Adjusting shear strain between [1-100] and [11-20] to reach a target band gap for Ga5InP6 (P3m1)

Question: at which shear strain between [1-100] and [11-20] does the band gap of Ga5InP6 (P3m1) reach 2.322 eV, within 0.020 eV? Answered with PBE0@PBE calculations in GPAW. Geometry relaxation was done separately, with r2SCAN. Calculations can be done at 0, +1.8, +3.6 and +5.4 % only.

First run at 0 %: 2.391 eV. The first run used a setting at one end of the available range, and its value came out too high. Only settings on one side remain, so the next run uses +3.6 %. It gives 2.228 eV. A straight line through the last two runs reaches the target at about +1.5 %. Nearest available setting: +1.8 %, giving 2.311 eV. This is within the tolerance, so the search ends.